YScTi2O6 (P3m1): volume per atom against pressure

Task: find the pressure at which the volume per atom of YScTi2O6 (P3m1) reaches 11.06 Å³, within 0.02 Å³. Calculations with PBE in VASP. Runs are available only at 0, 1.5, 3, 4.5 and 6 GPa.

First run at 1.5 GPa gives 11.29 Å³. Because pressure lowers the volume per atom, a value that is too high calls for a step toward 4.5 GPa. Run at 4.5 GPa: 11.07 Å³. The result is close enough to 11.06 Å³. Search ends.